Selection among crystals of space group Pm by effective hole mass

This section searches 10 crystals of space group Pm for an effective hole mass of 0.29 mₑ within 0.02 mₑ, calculating one candidate at a time with PBE in VASP.

Values of the minimum direct gap are available for every candidate from prior calculations. They are given in the table.

\begin{tabular}{lr}
\hline
candidate & minimum direct gap (eV) \\
\hline
BeCd2HgSe4 & 0.5 \\
BeCd2HgS4 & 1.0 \\
Si4GePbN8 & 1.6 \\
Mg3Zn5Se7S & 1.6 \\
Mg3Zn2CdTe6 & 1.2 \\
BeCd2HgTe4 & 0.6 \\
Al4Ga3BN8 & 3.0 \\
Ga3InN4 & 0.8 \\
ZrHf2Pb3O9 & 2.9 \\
Bi2Sb2Te5Se & 0.5 \\
\hline
\end{tabular}

Among crystals of space group Pm, a larger minimum direct gap has mostly gone with a larger effective hole mass in earlier results, and the choice is made accordingly.

The first candidate is BeCd2HgSe4, whose effective hole mass comes out as 0.16 mₑ. Being below the target, the result points to a crystal with a larger minimum direct gap. For Ga3InN4, with 0.8 eV, the calculation gives 0.30 mₑ. The crystal sought has thereby been found, after two runs in total.